Among 11 crystals of four elements, one with a band gap of 1.60 eV within 0.10 eV is sought. Candidates are calculated one after the other with PBE using GPAW. Structural relaxation had been carried out beforehand with PBEsol, and the resulting structures were used without further change.

Values of the mean atomic mass, available beforehand for every candidate, are collected in the table below.

| candidate | mean atomic mass (u) |
|---|---|
| LiSnNO (Pca2_1) | 38.9 |
| Co3Pd2PtO6 (C2/m) | 56.7 |
| In3SbAsP (Cm) | 95.4 |
| In2Ni2SnSb (P-4m2) | 97.9 |
| LuSc2TaO7 (C222_1) | 50.7 |
| YAlGa2As4 (Pm) | 69.4 |
| NbW2CN2 (Cm) | 83.4 |
| Y2ScInO6 (R3) | 43.4 |
| ZnCu2GeS4 (I-42m) | 49.2 |
| SrSn2PbO6 (P4/mmm) | 62.8 |
| CaCdAsI (Pmm2) | 88.6 |

Earlier results for crystals of four elements show that those with a higher mean atomic mass mostly have a smaller band gap. This tendency guides the choice of candidates here.

The search begins with ZnCu2GeS4, for which the calculation gives 0.45 eV. The result is below the target, which points to a crystal with a lower mean atomic mass. For LiSnNO, with a mean atomic mass of 38.9 u, the value obtained is 1.57 eV. As this value is within the tolerance of the target, the search is concluded, and this crystal is the one sought.